We look for the biaxial strain in the (0001) plane at which YGaN2 (P3m1) has a volume per atom of 14.285 Å³. A deviation of up to 0.030 Å³ is accepted. Each run is a PBEsol calculation with the unnamed code. Only the settings -2.4, -1.2, 0, +1.2 and +2.4 % are available for runs.

The first run, at +2.4 %, gives 14.864 Å³. The search stands at a value that is too high. It is known that stretching a crystal usually gives it more volume. Following that, the next setting is 0 %. It gives 14.619 Å³. A straight line through the last two points hits the target near −3.3 %. Running at −2.4 %, the closest setting, gives 14.293 Å³. This matches 14.285 Å³ within the tolerance. No further runs are needed.